**Determination of the pressure at which Sc3GaN4 (Pmm2) attains a specified maximum zone-centre phonon frequency without LO shift**

At which pressure does the maximum zone-centre phonon frequency without LO shift of Sc3GaN4 (Pmm2) come to 656 cm⁻¹, to within 2 cm⁻¹? This is answered here by PBE calculations using VASP 6.6.1. No settings other than 0, 2, 4 and 8 GPa are available for runs.

A first calculation is made at 8 GPa, with the result 681 cm⁻¹. At the outermost setting used in the first run, the value came out too high, which leaves only the settings on one side. Of these, 2 GPa is taken next and gives 653 cm⁻¹. Since the target falls between the values obtained at 2 GPa and 8 GPa, a run is made at 4 GPa, between them, giving 662 cm⁻¹. No available setting gives a result within the tolerance. The target of 656 cm⁻¹ lies between the results for 2 GPa and 4 GPa, which are neighbouring settings, but neither result is close enough. The closest is obtained at 2 GPa, with 653 cm⁻¹. A straight line between the two results reaches the target at about 2.7 GPa.